We look for a crystal among 11 films that contain phosphorus whose ionisation energy is 5.135 eV, within 0.030 eV. The ionisation energy is calculated with AM05, using SIESTA 5.4.2, for one candidate after the other. The crystal structures were relaxed beforehand with PBE, a different method from the one used for these calculations. For each candidate we already have the band gap from previous calculations:

```
candidate         crystal structure    film  band gap (eV)
Al2GaAs2P(010)                 Imm2  12.0 Å           1.13
GaInAsP(010)                 Pmc2_1  21.5 Å           0.66
Al5As3P2(11-20)                 R3m   6.0 Å           0.27
Ga2BiP(11-20)                   R3m   8.4 Å           0.73
Al2GaP3(11-20)                 P3m1   3.9 Å           2.14
In5AsP4(11-20)                  R3m   4.2 Å           1.90
GaInP2(11-20)                  P3m1   4.0 Å           1.94
Al2In3P5(11-20)                 R3m   6.1 Å           0.68
Al3AsP2(11-20)                 P3m1   7.9 Å           1.25
Al4SbAs2P(11-20)                R3m   8.2 Å           0.94
In3As2P(11-20)                 P3m1   8.6 Å           1.05
```

The choice of candidate is guided by earlier results for films that contain phosphorus, in which a larger band gap mostly came with a higher ionisation energy.

The first candidate is GaInAsP(010), with an ionisation energy of 4.722 eV. The value falls short of the target, so we go to a larger band gap. For Al3AsP2(11-20) (band gap 1.25 eV), the result is 5.382 eV. From a linear estimate, a band gap of about 1.03 eV should hit the target. Of the remaining crystals, In3As2P(11-20) is closest at 1.05 eV, and its result is 4.934 eV. The linear estimate from the last two results is a band gap of about 1.14 eV. The closest remaining candidate is Al2GaAs2P(010), with 1.13 eV, and it yields 5.145 eV. The search ends here, as this crystal matches what we were looking for.